Selecting among crystals of space group P4/mmm by density

Among 11 crystals of space group P4/mmm, one with a density of 3.4 g/cm³, within 0.1 g/cm³, is sought. Calculations use r2SCAN+rVV10 in the unnamed code, one candidate per run. Each candidate's mean atomic mass is known in advance:

```
candidate	mean atomic mass (u)
CaHfAl2O6	37
Sr3Fe2CuO6	45
SrTi3O6	33
In4CuPd	105
BaHfAl2O6	47
Sr2ZrNbO6	46
Ba2HfTiO6	60
CsLiCoF4	39
Ca3MgO4	26
MgHfAl2O6	35
SrHfAl2O6	42
```

Earlier results for crystals of space group P4/mmm mostly pair a higher mean atomic mass with a higher density. The next candidate is chosen on that basis.

Sr3Fe2CuO6 is calculated first and gives 5.5 g/cm³. To bring the value down, Ca3MgO4 (mean atomic mass 26 u, so lower) is tried: 3.4 g/cm³. With this result inside the tolerance, this crystal is the answer. The search ends.